# Finding the pressure that gives NiSi (Pnma) the lattice parameter a we want

Suppose we want the lattice parameter a of NiSi (Pnma) to be 5.0203 Å, give or take 0.0090 Å. What pressure is needed? Calculations with PBEsol, using the unnamed plane-wave code, will tell us. Each calculation has to use one of the settings listed here: 0, 5, 10, 15 and 20 GPa.

At 0 GPa, the first run comes out at 5.1123 Å. So far the value is too high. Since pressure usually shortens the lattice parameters, the next setting to try is 5 GPa, which gives 5.0668 Å. Using a linear estimate based on the last two runs, the target should lie at about 10.1 GPa. We try 10 GPa, the nearest available setting, which gives 5.0228 Å. We have found it: 10 GPa gives 5.0228 Å, close enough to 5.0203 Å.

For reference, here are all of the runs from this example, in the order we made them.

| pressure (GPa) | a (Å) |
|---|---|
| 0 | 5.1123 |
| 5 | 5.0668 |
| 10 | 5.0228 |